### Selecting a crystal with a target band gap from crystals of 5 elements

Calculations with PW91 in FLEUR MaX-R8.1 are used to search 10 crystals of 5 elements for one whose band gap comes to 2.341 eV, allowing a deviation of 0.100 eV, with one candidate calculated at a time. The geometries were not relaxed anew here, but taken from an earlier relaxation with PBE.

The mean atomic mass of each candidate is already known and is listed in the table below.

| candidate | mean atomic mass (u) |
|---|---|
| LaYScAlO6 (R3) | 40 |
| KLaHfTiO6 (F-43m) | 50 |
| ScAlGaInO6 (R3) | 35 |
| Ba2SrHf4SnO12 (I4/mmm) | 69 |
| Al2In2SbAs2P (Pm) | 73 |
| CaZrTiPbO6 (F-43m) | 48 |
| ZrTi2TaVN5 (Imm2) | 49 |
| YMn6Si2Ge2Sn2 (P6/mmm) | 66 |
| CsKAgSbCl6 (F-43m) | 61 |
| YMn6SiGe2Sn3 (P-6m2) | 73 |

Earlier results for crystals of 5 elements show that those with a higher mean atomic mass mostly have a smaller band gap, and this trend guides the choice of candidates.

The first crystal calculated is YMn6SiGe2Sn3, which gives 0.000 eV.

With the value too low, the next choice is KLaHfTiO6, which has a lower mean atomic mass of 50 u and gives 2.377 eV.

This crystal is therefore the one that was sought, and the search ends here.